Question: at which pressure does the density of Ge2SnPb5C4 (P3m1) reach 8.865 g/cm³, within 0.010 g/cm³? Calculations with PBEsol in VASP are used to answer it. The settings at which a run can be performed are 0, 0.5, 1 and 2 GPa, and no intermediate values are available.

At 0 GPa, the first calculation yields 8.733 g/cm³. So far the result is too low. It is known that pressure raises the density. The next setting is therefore 1 GPa, and it yields 8.870 g/cm³. This is within the tolerance of the target, and the search stops after two runs. Interpolation between the runs places an exact value of 8.865 g/cm³ at about 0.964 GPa.